Task: find the pressure at which the mean nearest-neighbour distance of Ga2SbAs (R3m) reaches 2.54 Å, within 0.01 Å. Calculations with PBE in SIESTA 5.4.2 answer this. The answer must come from runs at 0, 1.5, 3, 4.5 and 6 GPa, since these are the only settings that can be computed.

At 0 GPa, the result is 2.56 Å.

The current value is too high, and pressure usually brings the atoms closer together. The search therefore moves to 3 GPa. The result there is 2.52 Å.

The last two runs, joined by a straight line, meet the target at roughly 1.5 GPa. The next run is at 1.5 GPa: 2.54 Å.

The result lies within the tolerance, and no further runs are needed.

For reference, the runs described above are tabulated below in chronological order.

```
pressure (GPa)  mean nearest-neighbour distance (Å)
0                                              2.56
3                                              2.52
1.5                                            2.54
```